The search varies the strain along [0001] under uniaxial stress until the transverse strain of MnRh3B2C2 (P-6m2) matches 0.77 % within 0.10 %, using LDA in GPAW 26.7.0. Runs are possible at -2.4, -1.2, +1.2 and +2.4 % only.

The search begins at +2.4 %, which yields −0.99 %. The current value is too low. It is known that a crystal that is stretched in one direction usually shrinks across it. This points the search to +1.2 %, and the run there gives −0.51 %. The last two runs, joined by a straight line, point to about −2.0 %. The search takes −2.4 %, the nearest available, and obtains 0.99 %. Since the results at −2.4 % and +1.2 % bracket the target, the search continues at −1.2 %, between the two. This gives 0.48 %. Between the neighbouring settings −2.4 % and −1.2 % the result passes 0.77 %, yet neither setting reaches the tolerance. The search reports −2.4 % as the closest, with 0.99 %, and estimates from a straight line that the target lies at about −1.9 %.